## Finding the pressure at which GeSnO3 (Amm2) reaches a target lattice parameter b

Target: a lattice parameter b of 5.753 Å ± 0.003 Å for GeSnO3 (Amm2). Runs with PBE in GPAW vary the pressure until the target is met. Runs are possible only at 0, 2.5, 5 and 7.5 GPa.

We start at 0 GPa and get 5.810 Å. With the value too high, the search turns to 2.5 GPa, because pressure usually shortens the lattice parameters. The run gives 5.785 Å. The linear estimate from the last two runs is about 5.7 GPa. We run at 5 GPa, the closest available setting, and get 5.766 Å. A linear estimate places the target at about 6.7 GPa. Since 7.5 GPa is the nearest available setting, the next run uses it and gives 5.752 Å. The result is close enough to the target of 5.753 Å. The search stops here.